The task is to find, among 9 crystals of space group I4/mmm that contain germanium, one with a volume per atom of 14.08 Å³, within 0.30 Å³. Candidates are calculated one after another with PBEsol in the unnamed plane-wave code.

The mean atomic mass of each candidate is already known and is listed below.

| candidate | mean atomic mass (u) |
|---|---|
| Ir2Si2Ge | 102.65 |
| BaCo2Ge2 | 80.09 |
| LaScGe | 85.50 |
| Pd2Si2Ge | 68.33 |
| BaAg2Ge2 | 99.67 |
| SrAg2Ge2 | 89.72 |
| CaAg2Ge2 | 80.22 |
| Cu3Ge | 65.82 |
| VGe2 | 65.40 |

For crystals of space group I4/mmm that contain germanium, earlier results suggest that the volume per atom is mostly larger where the mean atomic mass is higher. We use this as a guide. The first candidate is CaAg2Ge2, and its volume per atom comes out as 19.84 Å³. Because the last result is too high, the next choice is VGe2, a crystal with a lower mean atomic mass (65.40 u). It gives 14.27 Å³. With this result inside the tolerance, the search stops here, after two runs.